At what pressure does the lattice parameter a of ZrHf3 (Pmm2) come to 3.193 Å, within 0.001 Å? The runs below, done with PET-OMat-S in UPET, answer this. Keep in mind that we can run it at 0, 0.5, 1 and 2 GPa, and at no other setting.

The first run was at 2 GPa, with a result of 3.183 Å. The value so far is too low. Since pressure usually shortens the lattice parameters, the next setting belongs on the side that corrects this, so I tried 1 GPa, which gives 3.193 Å. That meets the target within the tolerance, so there was no need to go further. In all, the search used two runs.